To find a crystal with a formation energy of −3.023 eV/atom (tolerance 0.080 eV/atom) among 15 crystals that contain silver, we calculated candidates individually with PBE+U in VASP.

Already known for all candidates, the mean atomic mass is shown below.

```
candidate,mean atomic mass (u)
K2FeAg3O4 (Ibam),52.16
Fe2AgBiO4 (P4/nmm),61.57
MnNiAg2F7 (Imma),42.03
MnCuAgF6 (P4_2nm),37.82
CoAgAuO2 (C2/c),79.15
MnNiAgF6 (P4_2nm),37.28
MnAgMo2O8 (P2/c),40.23
MgVAg5O6 (P-31c),54.66
MgCrAg2F7 (Imma),38.64
CrNiAg2F7 (Imma),41.77
Ni3Ag2Pb2O6 (P-31m),69.40
CaCrAgF6 (P-31c),34.88
CrAgPd2O4 (C2/c),54.59
Mn2AgAuF6 (P-1),52.87
Na3Mn2Ag2O6 (P-31m),37.74
```

Guided by earlier results for crystals that contain silver, candidates were chosen on the basis that a higher mean atomic mass mostly goes with a higher formation energy among them. With MnCuAgF6 as the first candidate, the formation energy is −2.098 eV/atom. Next, CaCrAgF6 was chosen for its lower mean atomic mass of 34.88 u, since the previous value was too high. It yields −3.036 eV/atom. No other candidates were needed, because this crystal meets the target of −3.023 eV/atom within the tolerance.